### Search over biaxial strain in the (100) plane for the volume per atom of W2MoSi6 (C222)

This search looks for the biaxial strain in the (100) plane that gives W2MoSi6 (C222) a volume per atom of 13.96 Å³, with a tolerance of 0.03 Å³. All runs use PBE in GPAW 26.7.0. Runs are available only at 0, +0.8, +1.6 and +2.4 %.

The search starts at 0 %, which gives 13.62 Å³. So far the value was too low. The next setting, +0.8 %, lies on the side indicated by the fact that stretching a crystal usually gives it more volume. Its result was 13.79 Å³. A linear estimate points to roughly +1.60 %, so the next run is at the nearest setting, +1.6 %. It gives 13.95 Å³. This lies within the tolerance of the target, so the search ends.